Pressure required for a target change in volume per atom of AlN (wurtzite)

The pressure is sought at which AlN (wurtzite) has a change in volume per atom of -0.6 % within 0.1 %. Each run is an r2SCAN calculation in VASP. Calculations are available only at 1.5, 3, 4.5 and 6 GPa.

First run: 6 GPa, with -2.7 %. The first run sat at one end of the settings and fell short of the target. Only one side is left to search, so 4.5 GPa comes next, with -2.0 %. A straight line through the last two runs reaches the target at about 1.5 GPa. The nearest available setting, 1.5 GPa, gives -0.7 %. The result is within the tolerance, so the search stops here, after three runs.